I ask at which pressure the lattice parameter b of Si4GeC5 (Cm) reaches 3.0718 Å, within 0.0030 Å, and answer it with PET-OMat-S calculations in UPET 0.3.1. The available settings are limited to 0, 4, 8 and 12 GPa. No other settings can be run.

A first calculation at 0 GPa yields 3.1265 Å. Because pressure usually shortens the lattice parameters, a value that is too high tells me which side to search. I choose 8 GPa and obtain 3.0884 Å. From the last two runs, a straight line points to about 11.5 GPa. At 12 GPa, the nearest available setting, the result is 3.0716 Å. This result lies close enough to 3.0718 Å, and the search ends after three runs.